The target is a mean nearest-neighbour distance of 1.457 Å for BN (P6_3/mmc), with a tolerance of 0.003 Å. The setting varied is biaxial strain in the (0001) plane. Each run is an LDA calculation in GPAW. No setting other than -2, -1, 0, +1 and +2 % is open for a run.

The first calculation is done at +2 %. It gives 1.465 Å. The value so far is too high. It is known that stretching a crystal usually moves its atoms apart. The next setting is therefore +1 %. It gives 1.451 Å. The search ends without a match. The target of 1.457 Å falls between the results for the neighbouring settings +1 % and +2 %. Neither result is within the tolerance. The best is +1 %, with 1.451 Å. A straight line between them would reach the target at about +1.4 %.